# Finding the wanted density of states near the Fermi level among crystals with the Heusler structure

We search 9 crystals with the Heusler structure for a density of states near the Fermi level of 1.14 states/eV per atom, with a tolerance of 0.03 states/eV per atom. Candidates are calculated one by one using AM05 in Elk. Structure relaxation was done separately, with PBEsol, before these runs.

The following table gives the known mean atomic mass for each candidate.

```
candidate	mean atomic mass (u)
AlNi2W	82
Li2CuBi	72
AlRu2Mo	81
ScAlPd2	71
Li2LaIn	67
NbAlRu2	81
ScInPd2	93
ScGaPd2	82
AlRu2W	103
```

The search is guided by earlier results for crystals with the Heusler structure: where the mean atomic mass is higher, the density of states near the Fermi level is mostly higher too.

1. We start with Li2CuBi and obtain a density of states near the Fermi level of 0.33 states/eV per atom.
2. The value is too low. ScInPd2, with a higher mean atomic mass of 93 u, comes next and gives 0.50 states/eV per atom.
3. We need a higher value and therefore a higher mean atomic mass. The next candidate, AlRu2W (103 u), yields 1.13 states/eV per atom.

The result matches the target of 1.14 states/eV per atom, so this is the crystal sought. The search ends after three runs.